Target: a maximum zone-centre phonon frequency without LO shift of 458.86 cm⁻¹, within 20.00 cm⁻¹. Candidates: 9 crystals of space group R3m. Each is calculated in turn with AM05, using SIESTA.

Known mean nearest-neighbour distances of the candidates, from earlier calculations:

```
candidate   mean nearest-neighbour distance (Å)
CdSnPb2Se4                                2.970
MgSnN2                                    2.065
Si3Sn                                     2.424
CdPbSeS                                   2.828
ZnHgSe2                                   2.502
NaBiSeS                                   2.902
ZnSnN2                                    2.049
Ga2O3                                     1.956
Si6GeSn                                   2.414
```

The choice uses a trend from earlier results for crystals of space group R3m: where the mean nearest-neighbour distance is larger, the maximum zone-centre phonon frequency without LO shift is mostly lower.

The first candidate is CdPbSeS. Its maximum zone-centre phonon frequency without LO shift comes out as 203.62 cm⁻¹.

The value falls short of the target, so the choice moves to a smaller mean nearest-neighbour distance. Si6GeSn (2.414 Å) gives 480.53 cm⁻¹.

By a straight line through the last two points, the target lies near a mean nearest-neighbour distance of 2.446 Å. Si3Sn, with 2.424 Å, comes closest and gives 470.85 cm⁻¹.

This matches the target of 458.86 cm⁻¹, so this crystal is the one sought. The search ends after three runs.